Calculations with MACE-MPA-0 in MACE are used to find, among 8 crystals that contain oxygen, a crystal whose density equals 5.6 g/cm³ to within 0.1 g/cm³. Only one candidate is calculated at a time. The candidates are listed below together with their mean atomic masses, which are known in advance.

```
candidate,structure,mean atomic mass (u)
BaHfTiSnO6,F-43m,57.84
Ag5HgSbO6,P-31c,73.67
Ag3PO4,C2/c,52.32
ZrSi2O6,C2/c,27.04
Ba4HfTi2SnO12,I4/mmm,56.71
YScO3,R32,36.37
TiRuPb2O6,I4/m,65.93
Zn7CdO8,Amm2,43.63
```

In earlier results for crystals that contain oxygen, the mean atomic mass and the density mostly increase together. This relation, limited to crystals that contain oxygen, served as a guide in the search. The search is started with Ba4HfTi2SnO12, which gives 6.8 g/cm³. Since the value is too high, the search moves to a lower mean atomic mass. For Ag3PO4, with 52.32 u, 6.0 g/cm³ is obtained. With the result above the target, Zn7CdO8 is selected next for its lower mean atomic mass of 43.63 u. This yields 5.6 g/cm³. This is within the tolerance of the target, 5.6 g/cm³, and this crystal is therefore identified as the one sought. The search ended after three runs.